What we want is the strain along [110] under uniaxial stress at which BaSe (rock salt) has a volume per atom of 35.119 Å³, give or take 0.010 Å³. To find it, we run PBEsol calculations in Quantum ESPRESSO 7.5. Our options for the calculation are -1.5, -1, -0.5 and 0 %. Any answer has to be one of these.

First we try 0 %, which gives 35.255 Å³. So far the result is too high. We know that stretching a crystal usually gives it more volume. That points us to -0.5 %, which comes out at 35.186 Å³. From a linear estimate based on the last two runs, the target should be near -0.99 %, so the next run is at -1 %, the nearest available, giving 35.116 Å³. Here the result is inside the tolerance, and the search is done after three runs.